For Ti2W5 (Fmmm), the biaxial strain in the (001) plane giving a density of 15.032 g/cm³ within 0.020 g/cm³ is located with EAM calculations in LAMMPS 22 Jul 2025. Results can be obtained at -2.25, -1.5, -0.75 and 0 % and at no intermediate or additional settings.

The first run, at 0 %, gives 14.724 g/cm³. It is known that stretching a crystal usually lowers its density. With the current value too low, -1.5 % was therefore chosen next, and 15.019 g/cm³ was obtained. With this, 15.032 g/cm³ is matched within the tolerance after two runs, and the search is closed.